Aim of this series: pick out, from 13 films that contain gallium, a crystal with an ionisation energy of 6.4 eV within 0.1 eV, calculating one candidate at a time with PBEsol in VASP 6.6.1. Values of band gap from earlier calculations, one per candidate:

| candidate | crystal structure | film | band gap (eV) |
|---|---|---|---|
| Ga4InSb2As3(010) | Cm | 4.2 Å | 1.22 |
| Ga3Sb2As(10-10) | – | 11 Å, As at the surface | 0.55 |
| Ga3AsP2(100) | I-4m2 | 7.8 Å | 0.98 |
| GaAlSb2(100) | P-4m2 | 10.9 Å | 0.44 |
| ScGaO3(001) | Pnma | 10.0 Å | 2.87 |
| GaIn3P4(010) | Cm | 8.1 Å | 1.62 |
| GaSb(11-20) | wurtzite | 8.6 Å | 0.89 |
| GaAl3N4(11-20) | P3m1 | 7.8 Å | 2.38 |
| GaCu2BS4(100) | I-4 | 12.7 Å | 1.17 |
| AlGaAsP(11-20) | P3m1 | 5.9 Å | 0.93 |
| AlGaAsN(11-20) | R3m | 5.4 Å | 0.29 |
| GaIn4P5(100) | Imm2 | 8.2 Å | 1.23 |
| Ga4InAs5(100) | I-4 | 9.1 Å | 0.84 |

Guide for the choice: in earlier results for films that contain gallium, those with a larger band gap mostly also had a higher ionisation energy. A first calculation on GaIn3P4(010) gave an ionisation energy of 5.4 eV. Too low, so a crystal with a larger band gap was taken next: ScGaO3(001) (band gap 2.87 eV). It gave 6.4 eV. That matched the target of 6.4 eV within the tolerance, and the search among crystals stopped here.